Setting the band gap of AlBN2 (P3m1) through the thickness of a film with (11-20) faces

For AlBN2 (P3m1), a band gap of 3.53 eV is wanted, within 0.04 eV. The thickness of a film with (11-20) faces that gives it is found from HSE06@PBE calculations in GPAW 26.7.0. A separate method, PBE, was used earlier to relax the structures. Calculations can be carried out at 4.3, 5.7, 7.2 and 8.6 Å, and at no other settings.

First, 4.3 Å is tried. It gives 3.19 eV. Too low a value was returned by the first run. That run had been made at an extreme setting. For this reason the remaining candidates all lie on one side, and 7.2 Å is taken next. The result is 3.63 eV. One result at 4.3 Å and one at 7.2 Å enclose the target. So the next run is made at 5.7 Å, giving 3.53 eV. This is within the tolerance, and the search ends.

The table below lists each run from the text above. The order is that in which the runs were made.

```
thickness (Å),band gap (eV)
4.3,3.19
7.2,3.63
5.7,3.53
```